At which biaxial strain in the (0001) plane does the minimum direct gap of W4Te7Se (P3m1) reach 0.73 eV, to within 0.02 eV? Calculations with PBE in GPAW 26.7.0 are used to find out. Before these calculations, the structures were relaxed with rev-vdW-DF2. Runs are possible at -2, -1, 0, +1 and +2 % and at no other settings.

The search starts at -1 %. The result there is 0.77 eV. The result exceeds the target, but it does not tell us which way to go. A second run at -2 % gives 0.89 eV.

The direction was wrong, so we try +1 %, on the opposite side. The result is 0.57 eV. Since the target falls between the values at -1 % and +1 %, we try 0 %, which lies in between, and obtain 0.66 eV. Since -1 % and 0 % are adjacent settings whose results lie on opposite sides of 0.73 eV, and neither is close enough, no setting satisfies the tolerance. The best available is -1 %, which gives 0.77 eV. Linear interpolation suggests the target would lie at about -0.6 %.

For reference, the runs are gathered below in the sequence in which they were performed.

| strain (%) | minimum direct gap (eV) |
|---|---|
| -1 | 0.77 |
| -2 | 0.89 |
| 1 | 0.57 |
| 0 | 0.66 |